# Searching crystals that contain hafnium for a target band gap

Search over 13 crystals that contain hafnium for a band gap of 5.1 eV, within 0.2 eV. One PW91 calculation per candidate, run in PySCF. Structures were relaxed beforehand with PBE. The table lists the mean atomic mass, known beforehand, for each candidate.

| candidate | structure | mean atomic mass (u) |
|---|---|---|
| Ba4HfO6 | R-3c | 75 |
| HfPdSi | Pnma | 104 |
| HfMoSi | Pnma | 101 |
| HfSn3O8 | C2/m | 55 |
| HfO2 | rutile | 70 |
| HfO2 | fluorite | 70 |
| HfPtSi | Pnma | 134 |
| HfSiO4 | I4_1/amd | 45 |
| HfGeO3 | cubic perovskite | 60 |
| HfO2 | P4_2/nmc | 70 |
| Cs2HfI3Cl3 | R3m | 103 |
| SrHfO3 | cubic perovskite | 63 |
| HfPbO3 | cubic perovskite | 87 |

Earlier results for crystals that contain hafnium show that those with a higher mean atomic mass mostly have a smaller band gap. This guides the choice of the next candidate.

Run 1, Ba4HfO6: 3.1 eV. To bring the value up, HfSiO4 is chosen for its lower mean atomic mass (45 u). Result: 5.2 eV. This crystal meets the target within the tolerance. The search stops here.